## Screening crystals that contain niobium for a target maximum zone-centre phonon frequency without LO shift

Which of 10 crystals that contain niobium has a maximum zone-centre phonon frequency without LO shift of 386 cm⁻¹, within 20 cm⁻¹? The maximum zone-centre phonon frequency without LO shift is calculated with PET-OMat-S in UPET, one candidate at a time. Candidates and their mean nearest-neighbour distance, known from earlier calculations:

```
candidate            mean nearest-neighbour distance (Å)
HfNb (P2_1/m)                                       2.87
TaNbMoC2 (R3m)                                      2.16
YHfNbAl (Pmm2)                                      3.01
NbVAs4 (Cm)                                         2.59
Nb3Ru3CN5 (P4mm)                                    2.12
Hf2Ti3Nb3Si8 (Pmm2)                                 2.60
TiNbV2N4 (P3m1)                                     2.01
TaNb4P5 (P-6m2)                                     2.55
YNbC2 (R-3m)                                        2.33
NbW (Cmmm)                                          2.80
```

The choice is guided by earlier results for crystals that contain niobium: where the mean nearest-neighbour distance is larger, the maximum zone-centre phonon frequency without LO shift is mostly lower.

The search starts with NbVAs4, which gives 287 cm⁻¹. The result falls short, so the search moves to a smaller mean nearest-neighbour distance: YNbC2 (2.33 Å) yields 646 cm⁻¹. The last two results, on a straight line, call for a mean nearest-neighbour distance near 2.52 Å. TaNb4P5 comes closest with 2.55 Å and gives 400 cm⁻¹. This is the crystal the search was for, and no further candidate is checked.